Tuning the effective electron mass of Ga8Se7S (P3m1) by biaxial strain in the (0001) plane

At which biaxial strain in the (0001) plane does the effective electron mass of Ga8Se7S (P3m1) come to 0.51 mₑ, within 0.01 mₑ? We answer this with PBE+D3(BJ) calculations in GPAW 26.7.0. Calculations are available only at -3.6, -2.4, -1.2 and 0 %.

A first run at -3.6 % returns 0.53 mₑ. Because the first run, at the end of the range, produced a value above the target, the search continued on the only side left. The run at -1.2 % gave 0.15 mₑ. With the target bracketed by -3.6 % and -1.2 %, the next calculation is at -2.4 %, yielding 0.51 mₑ. The target of 0.51 mₑ is thus met within the tolerance, and the search stops here.

The runs described above are listed below in the order in which they were made.

```
strain (%)  electron mass (mₑ)
-3.6                      0.53
-1.2                      0.15
-2.4                      0.51
```